**Which pressure sets the volume per atom of Cu3Ag3SnSb (Pmm2) to a given value**

The aim is the pressure at which Cu3Ag3SnSb (Pmm2) has a volume per atom of 17.445 Å³ (tolerance 0.100 Å³). Runs were done with PBE in VASP. There are no runs outside 0, 4, 8 and 16 GPa, so intermediate settings cannot be checked.

Starting at 8 GPa gives 16.136 Å³.

The last value is too low, and pressure lowers the volume per atom. The next setting is therefore 0 GPa, with a result of 17.411 Å³. The target was 17.445 Å³, and this result is within the tolerance, which ends the search.